Target lattice parameter a of YS (rock salt): scan over share of S replaced by Se

The task was to find the share of S replaced by Se at which the lattice parameter a of YS (rock salt) reached 5.52 Å, within 0.01 Å. This was answered with calculations using PET-OMAD-S in UPET 0.3.1. Runs could be carried out only at 0, 6.25, 12.5 and 25 %.

At 12.5 %, the first calculation gave 5.49 Å. Because the value was too low and one run could not tell the direction, the next run was placed at 0 %. It gave 5.46 Å. The last two runs, joined by a straight line, pointed to about 25.0 %. The next run was therefore made at 25 %, the nearest available setting, and gave 5.52 Å. This was within the tolerance, and the search ended there.

For reference, the runs described above are given below in the order in which they were performed.

| share replaced (%) | a (Å) |
|---|---|
| 12.5 | 5.49 |
| 0 | 5.46 |
| 25 | 5.52 |